**Selection of a crystal by mean nearest-neighbour distance from crystals of four elements**

Among 11 crystals of four elements, we search for one with a mean nearest-neighbour distance of 2.6168 Å, within 0.0400 Å. Candidates are calculated one at a time with PBEsol in VASP 6.6.1.

Each candidate's mean atomic mass is already available, as listed below.

```
candidate    structure  mean atomic mass (u)
HgSnTeSe            Pm                131.47
MgCd4Te2Se3        R3m                 96.61
YNbPb2O6          Amm2                 69.22
WSiGe2O8          P3m1                 40.43
Li4Zn4P3N        P-43m                 33.02
ScNb2AlO8         C222                 32.15
SnPbNCl            R3m                 93.84
HgPb5TeSe5        P3m1                146.59
Cs2NaBiF6       P4/mmm                 61.18
LiInPb2O6         Pmm2                 63.22
Ti2Ta2Si3Ge         Pm                 76.81
```

For crystals of four elements, earlier results show mean atomic masses and mean nearest-neighbour distances rising together in most cases, and the choice of candidates follows this.

The mean nearest-neighbour distance of Li4Zn4P3N, the first candidate, comes out as 2.2445 Å. The result is too low. Next is YNbPb2O6, whose mean atomic mass is higher (69.22 u), giving 2.0437 Å. YNbPb2O6 takes the result further from the target, contrary to expectation from its mean atomic mass. Other factors matter, and the search continues. Since the value falls short of the target, HgSnTeSe follows, with a higher mean atomic mass (131.47 u) and a result of 2.8819 Å. The value is above the target. A candidate with a lower mean atomic mass, MgCd4Te2Se3 at 96.61 u, gives 2.6658 Å. A straight line through the last two points meets the target at a mean atomic mass of about 88.71 u, so SnPbNCl (93.84 u) is next. It gives 2.5954 Å. This is within tolerance of the target, 2.6168 Å, so this crystal is the one sought. The search took five runs.